**Selecting one of the crystals that contain vanadium by its elastic constant C12**

The aim was to find, among 11 crystals that contain vanadium, a crystal whose elastic constant C12 is 97.86 GPa to within 8.00 GPa. Each candidate was calculated separately using SevenNet-0 in SevenNet. Earlier calculations provide the formation energy for every candidate, as shown in the following table.

| candidate | structure | formation energy (eV/atom) |
|---|---|---|
| VAg3 | Cu3Au type | 0.2789 |
| V6GeSn | Pm-3 | −0.1951 |
| VCr2Sn | Heusler | 0.1013 |
| V4AlTe8 | F-43m | −0.3732 |
| Hf3V2N5 | R-3m | −1.4515 |
| TaVCN | P-6m2 | −0.6893 |
| SrVBi2 | I4/mmm | −0.2424 |
| HfVMnOs | F-43m | −0.2839 |
| ZrVRuSi2 | I-4m2 | −0.7158 |
| VAlBi | P3_112 | 0.2605 |
| NbVCN | P3m1 | −0.5505 |

The choice of the next candidate is guided by earlier results for crystals that contain vanadium, in which a higher formation energy mostly coincided with a lower elastic constant C12.

The first candidate is VCr2Sn, with a calculated elastic constant C12 of 160.74 GPa. Since the result is above the target, I chose a crystal with a higher formation energy, namely VAg3 (0.2789 eV/atom), which gave 95.10 GPa. With this result, the crystal sought has been found, after two runs.